Among 8 films with (010) faces, one with an electron affinity of 3.56 eV to within 0.08 eV is sought. Candidates are calculated one after another, using HSE06 in Quantum ESPRESSO. Before these calculations, all structures were relaxed with r2SCAN.

The candidates and their band gap, known from earlier calculations, are as follows.

| candidate | crystal structure | film | band gap (eV) |
|---|---|---|---|
| La3SiI5(010) | P-1 | 8.7 Å | 1.00 |
| NaHS(010) | P2_1/m | 9.0 Å | 4.21 |
| TiSiO4(010) | Pmc2_1 | 15.3 Å | 4.72 |
| TiO2(010) | Pbca | 9.2 Å | 4.10 |
| YScO3(010) | P2_1/m | 3.7 Å | 4.75 |
| CsCN(010) | Amm2 | 17.2 Å | 5.81 |
| Sr2PdO3(010) | Immm | 6.0 Å | 0.45 |
| CaC2(010) | C2/c | 8.2 Å | 3.43 |

The selection relies on a trend seen in earlier results for films with (010) faces: a larger band gap mostly accompanies a smaller electron affinity. The first calculation, for CsCN(010), gives 0.96 eV. The result is too low. The next candidate therefore has a smaller band gap: La3SiI5(010), at 1.00 eV, which gives 3.22 eV. As the result lies below the target, Sr2PdO3(010) is chosen next for its smaller band gap of 0.45 eV. It yields 3.50 eV. This meets the target within the tolerance, and the crystal sought is thus identified.